Which of 9 crystals of 5 elements has an effective hole mass of 0.18 mₑ, within 0.03 mₑ? The effective hole mass is calculated with LDA in GPAW 26.7.0, one candidate at a time. The structures used here were relaxed with r2SCAN in advance.

For each candidate, the band gap from earlier calculations is:

```
candidate	structure	band gap (eV)
Ga6In2SbAsP6	P1	0.5
Al2Ga4SbAs3P2	Cm	0.4
Al3GaIn2Sb2As4	Cm	0.3
Al3Ga3SbAs3P2	Cm	0.7
Ca2LiMg2B3N6	Fmmm	1.9
Mg2BeCd2HgSe6	Pm	0.9
Hf2TiSnPb4O12	I4mm	2.3
Ca3LiMgB3N6	R-3m	2.0
AlInHgTe2S2	C2	0.7
```

Within crystals of 5 elements, earlier results show band gap and effective hole mass mostly rising together, a larger band gap with a larger effective hole mass. This guides the search.

First candidate: Al3GaIn2Sb2As4. Its effective hole mass comes out as 0.07 mₑ. The result lies below the target, so Ga6In2SbAsP6 is tried next, as its band gap is larger (0.5 eV). It gives 0.11 mₑ. Following a linear estimate, the target should lie at a band gap of about 0.9 eV. No remaining crystal is closer to this than Mg2BeCd2HgSe6, at 0.9 eV. Its result is 0.25 mₑ. Too high. Next is a crystal with a smaller band gap: Al3Ga3SbAs3P2, at 0.7 eV. It gives 0.20 mₑ. This meets the target within the tolerance, so the search ends here with this crystal.